Calculations with r2SCAN+rVV10 (VASP) were used to establish which pressure brings the band gap of CdSnO2 (P4mm) to 0.61 eV, with a tolerance of 0.02 eV. All crystal structures were relaxed beforehand with PBE+D3(BJ). Only the settings 0, 1.5, 3 and 4.5 GPa were accessible in the calculations.

At 0 GPa, the initial value is 0.77 eV.

The first run was made at one end of the available range, and its result was too high. Only settings on one side of it therefore remain, and the next run uses 3 GPa, which gives 0.51 eV.

Next, 1.5 GPa is chosen as the available setting nearest to 1.8 GPa, where a straight line through the last two results meets the target. It gives 0.60 eV.

That is close enough to 0.61 eV, and the search concludes after three runs.